The question was which of 15 crystals that contain molybdenum reaches a density of 14.7 g/cm³ within 0.3 g/cm³, and we answered it by calculating one candidate at a time with PBE in CP2K.

The candidates and their known mean atomic mass are as follows.

| candidate | structure | mean atomic mass (u) |
|---|---|---|
| MoGe2 | Pnma | 80.4 |
| Co3Ru3WMo | Pm | 95.0 |
| VMoN2 | P-3m1 | 43.7 |
| Li2ZrMoO4 | P-6m2 | 33.1 |
| MoN | NiAs type | 55.0 |
| Ta2ZnMo | Heusler | 130.8 |
| BaSrWMoO6 | P4/mmm | 60.1 |
| WMo | Imma | 139.9 |
| WMo3 | P-1 | 117.9 |
| TiMoC | I4_1md | 51.9 |
| TiMoN2 | P-6m2 | 43.0 |
| PtMo3 | Pm-3n | 120.7 |
| WMo3N4 | P-3m1 | 66.0 |
| MoTe2O9 | Cmmm | 41.3 |
| ReMo2 | Fmmm | 126.0 |

The choice is guided by earlier results for crystals that contain molybdenum, in which a higher mean atomic mass mostly came with a higher density. For ReMo2, the first candidate, the density is 13.4 g/cm³. As this falls short of the target, we moved to WMo, a crystal with a higher mean atomic mass (139.9 u), which gives 14.5 g/cm³. This lies within the tolerance around the target of 14.7 g/cm³, so this crystal is the one sought, found after two runs.